Which of 9 crystals of space group Fm-3m has a shear modulus of 113.92 GPa, within 1.00 GPa? The shear modulus is calculated with HSE06 in VASP, one candidate at a time.

Earlier calculations have given the formation energy for every candidate. These values are collected below.

```
candidate	formation energy (eV/atom)
Ca2NbAlO6	-3.11
Ba2ZrTiO6	-3.38
Sr2NbAlO6	-3.15
Sr2LuFeO6	-2.47
NbAlPb2O6	-2.22
Sr2YFeO6	-2.48
Sr2TiSnO6	-2.80
Ca2SiGeO6	-2.63
Ba2TiPbO6	-2.51
```

The choice is guided by earlier results for crystals of space group Fm-3m, in which the shear modulus is mostly lower where the formation energy is higher.

Starting with Sr2NbAlO6, the result is 116.23 GPa.

As the value lies above the target, Ca2NbAlO6 is selected, having a higher formation energy of −3.11 eV/atom. It gives 113.67 GPa.

The search is ended here, since this crystal is the one sought. It was found after two runs.